Using GFN1-xTB in tblite 0.8.0, we searched for the strain along [001] under uniaxial stress giving a volume per atom of 9.234 Å³ for TiN (rock salt), to within 0.007 Å³. Only the settings -2, -1, 0, +1 and +2 % were accessible to the calculations.

Starting at 0 %, we obtained 9.166 Å³.

+1 % came next and gave 9.201 Å³. It was chosen because the value had been too low and stretching a crystal usually gives it more volume.

A linear estimate from the last two runs put the target near +1.9 %, so we ran at +2 %, the closest setting available. It gave 9.239 Å³.

This met the target of 9.234 Å³ within the tolerance after three runs in total.